# Finding the strain along [001] under uniaxial stress that gives BaTiSnPbO6 (F-43m) a target minimum direct gap

For BaTiSnPbO6 (F-43m), the strain along [001] under uniaxial stress giving a minimum direct gap of 4.18 eV within 0.01 eV is sought through HSEsol calculations in VASP. All structures had previously been relaxed at the PBE level. Within this study, simulations are restricted to -2.4, -1.2, 0, +1.2 and +2.4 %.

Initially, at 0 %, the value is 4.25 eV. This is too high, and one run does not indicate the direction, so a second run at +1.2 % follows. It gives 4.19 eV. Since this matches the target of 4.18 eV within the tolerance, no further runs are needed.